We ask which of 9 crystals of space group P4/mmm has a Debye temperature of 313 K, within 9 K. We compute the Debye temperature for one candidate at a time with PBEsol in VASP 6.6.1.

Known values of the volume per atom, from earlier calculations, are listed for each candidate in the table.

| candidate | volume per atom (Å³) |
|---|---|
| ZrZn2In | 17.70 |
| SrPbS2 | 26.15 |
| ScPb2SbO6 | 13.31 |
| Li5HfAs2N | 14.60 |
| Ti2FeRe | 13.67 |
| Al3RhIr2 | 13.29 |
| Sr2ScTaO6 | 13.21 |
| CsNaNb2O6 | 13.01 |
| FePbO2 | 13.73 |

Earlier results for crystals of space group P4/mmm show that a larger volume per atom mostly goes with a lower Debye temperature. This trend guides the choice of candidates.

The first candidate is Li5HfAs2N. Its Debye temperature comes out as 438 K.

The value lies above the target, so we move to a larger volume per atom. ZrZn2In has 17.70 Å³ and gives 363 K.

Since the value is above the target, we try SrPbS2, with a larger volume per atom of 26.15 Å³. This gives 261 K.

The search ends without a match. The results so far and the search rule place the wanted crystal at a volume per atom between 17.70 Å³ and 26.15 Å³. No untried candidate has a volume per atom in that range. The closest result was that of ZrZn2In, at 363 K.